## Finding the right strain along [0001] under uniaxial stress for a target uniaxial stress in NaScO2 (R-3m)

My question here is simple: what strain along [0001] under uniaxial stress brings the uniaxial stress of NaScO2 (R-3m) to 3.00 GPa, give or take 0.40 GPa? To find out, I ran PBE calculations in VASP. I could only run the calculations at -2.4, -1.2, +1.2 and +2.4 %, so the answer has to come from those settings.

My first run, at -2.4 %, gives -3.91 GPa. So far the value was too low. It is well established that more stretching needs more tensile stress, so the next setting to try was -1.2 %, and it gave -1.94 GPa.

I moved the right way but fell short, so next came +2.4 %, which gives 3.77 GPa. Since -1.2 % and +2.4 % bracket the target, the next run is at +1.2 %, in between. It gives 1.92 GPa. Neither +1.2 % nor +2.4 % comes close enough, even though these neighbouring settings bracket the target of 3.00 GPa. Of the two, +2.4 % gets nearer, with 3.77 GPa. Drawing a straight line between their results, I estimate the target would be reached at about +1.9 %.